## A crystal with a set bulk modulus among crystals that contain tantalum

This search looks for a bulk modulus of 137 GPa, within 6 GPa, among 12 crystals that contain tantalum, calculating one candidate at a time with PET-OMat-S in UPET. The table lists the formation energy for each candidate, taken from earlier calculations.

| candidate | structure | formation energy (eV/atom) |
|---|---|---|
| Ta2CuRu | P4/mmm | -0.0626 |
| Zr2TaWN2 | P4mm | -0.4851 |
| Ta3NbCo8 | P3m1 | -0.2034 |
| Ti2TaAlRu4 | P4/mmm | -0.7197 |
| TaNb3C4 | R-3m | -0.5533 |
| Ti2TaNbB8 | Pmmm | -0.8831 |
| Ti2Ta2CN | Cmmm | -0.8394 |
| TaN | wurtzite | -0.7533 |
| TaMnZn | Ama2 | -0.0457 |
| Ta3Co3SiGe2 | P-6 | -0.4280 |
| Hf3Ta2Si | P6_3/mmc | 0.0491 |
| TaNb3C4 | Cmmm | -0.5534 |

Earlier results for crystals that contain tantalum show that a higher formation energy mostly goes with a lower bulk modulus. This guides the choice.

The first candidate is Ti2Ta2CN, with a bulk modulus of 221 GPa.

The value exceeds the target, which points to a higher formation energy. Ta3Co3SiGe2, with -0.4280 eV/atom, gives 204 GPa.

This is too high, so the next candidate has a higher formation energy: TaMnZn, at -0.0457 eV/atom. It gives 170 GPa.

Too high, so the search moves to a higher formation energy and takes Hf3Ta2Si (0.0491 eV/atom), which yields 133 GPa.

This crystal fits the target, and no further candidates are needed.